For LiZnN (half-Heusler), a band gap of 1.11 eV is wanted, within 0.02 eV. The pressure that gives it is found from LDA calculations in VASP. Only the settings 0, 5, 10 and 15 GPa are available for runs.

At 10 GPa, a first value of 1.25 eV is obtained. This is too high. From one run, the direction is not known. So a second run is made at 15 GPa. It gives 1.37 eV. By a linear estimate, about 4.2 GPa is needed. This is rounded to 5 GPa. There, 1.11 eV is obtained. This lies within the tolerance of the target. The search is finished after three runs.